Goal: among 12 crystals of space group P3m1, find one whose effective electron mass is 0.198 mₑ within 0.010 mₑ. Calculations use LDA in CP2K 2026.2, one crystal at a time. Geometries were taken from an earlier relaxation with PBEsol. Here is the minimum direct gap of each candidate, taken from earlier calculations.

```json
[
  {"candidate": "YSc2In3N6", "minimum direct gap (eV)": 1.55},
  {"candidate": "Al3SbAs2", "minimum direct gap (eV)": 0.36},
  {"candidate": "Pb6Te2SeS3", "minimum direct gap (eV)": 0.67},
  {"candidate": "MgZn5Te3S3", "minimum direct gap (eV)": 0.32},
  {"candidate": "CdZnS2", "minimum direct gap (eV)": 1.11},
  {"candidate": "ScAl2In3N6", "minimum direct gap (eV)": 0.84},
  {"candidate": "Mg2Zn3HgTe6", "minimum direct gap (eV)": 0.55},
  {"candidate": "MgZnPbS3", "minimum direct gap (eV)": 1.44},
  {"candidate": "ZnCd3Te4", "minimum direct gap (eV)": 0.66},
  {"candidate": "MgZn3O4", "minimum direct gap (eV)": 1.03},
  {"candidate": "SiSnC2", "minimum direct gap (eV)": 2.50},
  {"candidate": "AlGa2BN4", "minimum direct gap (eV)": 2.95}
]
```

Earlier results show a trend for crystals of space group P3m1. A larger minimum direct gap usually comes with a larger effective electron mass. We choose candidates with this in mind.

First candidate: ScAl2In3N6, with 0.178 mₑ. Too low. Next is MgZn3O4, whose minimum direct gap is larger, at 1.03 eV. The result is 0.192 mₑ. This crystal fits, and the search is done after two runs.